## A target minimum direct gap among films with (0001) faces

Among 13 films with (0001) faces, I look for one with a minimum direct gap of 1.0 eV, allowing 0.2 eV either way. Each candidate is calculated separately with PBEsol in VASP.

Earlier calculations give the mean nearest-neighbour distance of each candidate, listed in the table below.

```
candidate       crystal structure                     film  mean nearest-neighbour distance (Å)
Lu2O3(0001)                 P-3m1                   16.9 Å                                 2.20
MgTiO3(0001)                  R-3                    4.6 Å                                 1.90
Y3ScO6(0001)                    –  10 Å, Sc at the surface                                 2.11
CaMg2Sb2(0001)              P-3m1                   14.9 Å                                 2.88
LaCl3(0001)                P6_3/m                   10.8 Å                                 2.82
RbSn3(0001)              P6_3/mmc                    5.4 Å                                 3.24
Mg2Pt3O8(0001)               R-3m                    4.8 Å                                 1.94
LiNbO3(0001)                  R-3                   18.9 Å                                 1.93
YOF(0001)                    R-3m                   18.8 Å                                 2.29
CO2(0001)                  P3_221                    6.1 Å                                 1.32
Te(0001)                   P3_221                    6.0 Å                                 3.03
Li2MgPb(0001)            P6_3/mmc                    4.3 Å                                 2.77
Na3P(0001)               P6_3/mmc                   17.5 Å                                 2.87
```

Within films with (0001) faces, the earlier data show that a larger mean nearest-neighbour distance usually means a smaller minimum direct gap. This guides which crystal I look at next.

For Mg2Pt3O8(0001), the first crystal I calculate, the result is 1.6 eV. Since the value is too high, I choose a crystal with a larger mean nearest-neighbour distance, namely Lu2O3(0001) at 2.20 Å. Its result is 4.1 eV. I expected Lu2O3(0001) to come closer, but its result moved away from the target. The mean nearest-neighbour distance is clearly not all that counts, so I continue. To bring the value down, I go to a crystal with a larger mean nearest-neighbour distance: RbSn3(0001) (3.24 Å). It gives 0.5 eV. The linear estimate from the last two results is a mean nearest-neighbour distance of about 3.10 Å. Among the remaining crystals, Te(0001) with 3.03 Å is nearest, and its result is 1.0 eV. This candidate is the one I wanted, found after four runs.